## Finding a target minimum direct gap among crystals of three elements

The task is to find, among 15 crystals of three elements, one whose minimum direct gap is 1.582 eV within 0.100 eV. The minimum direct gap comes from PBE+D3(BJ) calculations in SIESTA, run for one candidate at a time.

The table lists the mean nearest-neighbour distance for each candidate, as obtained in earlier calculations.

| candidate | structure | mean nearest-neighbour distance (Å) |
|---|---|---|
| GaAlP2 | P-4m2 | 2.3688 |
| LiGaCl4 | C2/m | 2.4054 |
| KAgO | I4/mmm | 2.2772 |
| Li2SO4 | P2_1/c | 1.6268 |
| K5Sr2As3 | I4/mmm | 3.3347 |
| CaSiO3 | R-3c | 1.7455 |
| In2SeS | R3m | 2.6198 |
| CdSnO2 | Imma | 2.2442 |
| Ga2AsP | P-4m2 | 2.4072 |
| Si3SnC4 | Pmm2 | 1.9247 |
| Cd2TeSe | P3m1 | 2.6829 |
| MgZn3Se4 | Pmm2 | 2.4886 |
| Lu2SO2 | P-3m1 | 2.3325 |
| SiPbC2 | P3m1 | 2.0159 |
| In2SeS | P3m1 | 2.6196 |

In earlier results for crystals of three elements, the mean nearest-neighbour distance and the minimum direct gap mostly move in opposite directions. A larger mean nearest-neighbour distance therefore points to a smaller minimum direct gap, and that guides the choice.

The first candidate is Li2SO4, with a minimum direct gap of 6.037 eV. Too high. The next candidate is Cd2TeSe, whose mean nearest-neighbour distance is larger at 2.6829 Å, and it gives 0.345 eV. From the last two results, the linear estimate is a mean nearest-neighbour distance of about 2.4534 Å. Among those left, MgZn3Se4 is nearest with 2.4886 Å. It gives 1.663 eV. With this result inside the tolerance, the search is complete after three runs.